Target maximum zone-centre phonon frequency without LO shift within crystals of space group P4mm

The question is which of 13 crystals of space group P4mm has a maximum zone-centre phonon frequency without LO shift of 248.2 cm⁻¹, within 20.0 cm⁻¹. The maximum zone-centre phonon frequency without LO shift is calculated for one candidate at a time with PBE in VASP. Already known for all candidates is the mean atomic mass. It appears in the table.

| candidate | mean atomic mass (u) |
|---|---|
| AlGaCoRu | 64.18 |
| Ca2ZrTiO6 | 31.52 |
| TiZn2Ni2Au | 82.16 |
| ZrSnPb2O6 | 72.03 |
| NaAgHI | 64.69 |
| NaZr2BiO6 | 51.04 |
| ZrTiGe2O6 | 38.03 |
| TiVMnCo | 53.17 |
| CsRbICl | 95.18 |
| Hf2Si2PCl | 79.93 |
| NbAlNiCu | 60.53 |
| TiTaCuRu | 98.36 |
| Na2Ca2SbAs | 53.80 |

This search draws on earlier results for crystals of space group P4mm. In those, the maximum zone-centre phonon frequency without LO shift was mostly lower when the mean atomic mass was higher. The next candidate is chosen accordingly.

1. The search starts with NbAlNiCu. The result is 296.2 cm⁻¹.
2. The target is lower. Hence AlGaCoRu is tried, whose mean atomic mass is higher at 64.18 u. Its value is 336.2 cm⁻¹.
3. The step to AlGaCoRu went the wrong way. The rule of thumb does not always hold. The mean atomic mass is one factor among others. Being above the target, this calls for a higher mean atomic mass. The next candidate is therefore ZrSnPb2O6, whose mean atomic mass of 72.03 u leads to 690.0 cm⁻¹.
4. The calculation for ZrSnPb2O6 did not bring the target closer. Clearly the mean atomic mass does not decide alone. The search continues. Since the result exceeds the target, TiTaCuRu follows, with a higher mean atomic mass of 98.36 u, and yields 263.7 cm⁻¹.

The crystal matches the target within the tolerance. No further candidates are needed.